Target: a longitudinal speed of sound of 3.02 km/s, within 0.20 km/s. The candidates are 12 crystals that contain calcium. Their longitudinal speed of sound is calculated one by one with PET-OMAD-S in UPET.

Each candidate's mean atomic mass is given in the following table.

```
candidate          mean atomic mass (u)
CaAl2Si2 (P-3m1)                  30.04
Ca2ZnN2 (I4/mmm)                  34.71
SrCaMg4Sb4 (C2/m)                 71.20
Sr2CaBi2 (P-3m1)                 126.66
SrCa3O4 (Pm-3m)                   33.98
Ca4Bi2O (I4/mmm)                  84.90
Sr2Ca (C2/c)                      71.77
CaZnW2O8 (P2)                     50.09
CaZrIr4 (Pmma)                   150.03
Ca2SnSb (Amm2)                    80.16
Ca4SO3 (Pm-3m)                    30.05
CaB6 (Pm-3m)                      14.99
```

Among crystals that contain calcium, a higher mean atomic mass mostly goes with a lower longitudinal speed of sound. Earlier results show this. The choice of candidate follows from it.

First candidate: CaZnW2O8. The calculation gives 4.69 km/s. Too high. The next pick is Ca4Bi2O, whose mean atomic mass is higher, at 84.90 u. The result is 3.98 km/s. A straight line through the last two results puts the target at a mean atomic mass of about 131.97 u. Of the remaining candidates, Sr2CaBi2 comes nearest, at 126.66 u. It gives 2.86 km/s. The match is found. The search ends here, after three runs.